The task was to find which of 9 films that contain cadmium had a band gap of 1.98 eV, within 0.09 eV. The band gap was calculated with PBE in VASP for one candidate at a time. Before the search, the mean nearest-neighbour distance of each candidate was collected from earlier calculations:

```
candidate         crystal structure                     film  mean nearest-neighbour distance (Å)
CdPbSeS(10-10)               P6_3mc                    7.1 Å                                2.665
CdHgSeS(11-20)                 P3m1                    4.3 Å                                2.514
CaMg3Cd2(110)                     –   8 Å, Ca at the surface                                2.967
Zn4CdTeS4(11-20)                R3m                    8.0 Å                                2.357
Mg2Cd3Pd3(111)                    –  10 Å, Pd at the surface                                2.740
Mg2ZnCdS4(11-20)               P3m1                    6.0 Å                                2.383
Zn2CdS3(100)                 Cmc2_1                   11.9 Å                                2.349
Mg6CdAu(0001)                     –  10 Å, Au at the surface                                2.970
SrCd2P2(0001)                 P-3m1                    7.3 Å                                2.711
```

Earlier results for films that contain cadmium showed that those with a larger mean nearest-neighbour distance mostly had a smaller band gap, and this was used to guide the choice of candidates. The first calculation was for CaMg3Cd2(110), and the result was 0.00 eV. This was too low, so a crystal with a smaller mean nearest-neighbour distance was chosen next: Mg2ZnCdS4(11-20), whose mean nearest-neighbour distance was 2.383 Å. It gave 2.64 eV. A linear estimate from the last two results placed the target at a mean nearest-neighbour distance of about 2.529 Å. The nearest candidate left was CdHgSeS(11-20) (2.514 Å), which gave 1.78 eV. After three runs, the search ended without a match. Based on the results so far and the rule that guided the search, the wanted crystal should have had a mean nearest-neighbour distance between 2.383 Å and 2.514 Å, but none of the untried candidates fell in that range. The closest result was that of CdHgSeS(11-20), at 1.78 eV.